### Screening crystals that contain chromium for a target density

The search looks among 13 crystals that contain chromium for one with a density of 5.218 g/cm³, to within 0.200 g/cm³. Candidates are calculated one after the other with PBEsol in the unnamed plane-wave code.

Already available for all candidates is the mean atomic mass, listed here:

<table>
<tr><th>candidate</th><th>mean atomic mass (u)</th></tr>
<tr><td>MnCr2O4 (spinel)</td><td>31.8</td></tr>
<tr><td>Cr3FeAs4 (P2/m)</td><td>63.9</td></tr>
<tr><td>Sr2CrGeO6 (P-3m1)</td><td>39.6</td></tr>
<tr><td>Cs3V2CrF12 (Amm2)</td><td>43.4</td></tr>
<tr><td>TiCrSiC3 (P3m1)</td><td>27.3</td></tr>
<tr><td>CrB2 (P6/mmm)</td><td>24.5</td></tr>
<tr><td>Cr3MoO12 (Pmm2)</td><td>27.7</td></tr>
<tr><td>NaCr2CuF8 (Immm)</td><td>28.5</td></tr>
<tr><td>Hf2Cr3N5 (I4/mmm)</td><td>58.3</td></tr>
<tr><td>Ta4Cr3RuN4 (I4mm)</td><td>86.4</td></tr>
<tr><td>Hf2Nb2CrC5 (R3m)</td><td>65.5</td></tr>
<tr><td>Sr2CrO4 (I4/mmm)</td><td>41.6</td></tr>
<tr><td>MnCrAs2 (Pmc2_1)</td><td>64.2</td></tr>
</table>

Among crystals that contain chromium, a higher mean atomic mass has mostly gone with a higher density in earlier results, and the search uses this as a guide.

1. First, NaCr2CuF8 is calculated. Its density is 3.829 g/cm³.
2. Too low, so Sr2CrGeO6 is tried next, with a higher mean atomic mass of 39.6 u. Its result is 5.312 g/cm³.

This crystal is the one that was looked for, so the search ends after two runs.